At which thickness of a hydrogen-capped film with (110) faces does the electron affinity of SiC (zinc blende) reach 2.731 eV, within 0.030 eV? Calculations with PBE+D3(BJ) in VASP 6.6.1 answer this. Crystal structures come from a prior relaxation with PBEsol. Runs are possible only at 4.6, 6.2, 7.7 and 9.2 Å.

At 4.6 Å, the first calculation gives 2.551 eV.

The first run was made at an end of the range, and its value falls short of the target. This leaves settings on one side only, and 7.7 Å, run next, gives 3.067 eV.

With the target between the results at 4.6 Å and 7.7 Å, the run at 6.2 Å gives 2.728 eV.

The result lies within the tolerance of the target, and the search stops after three runs.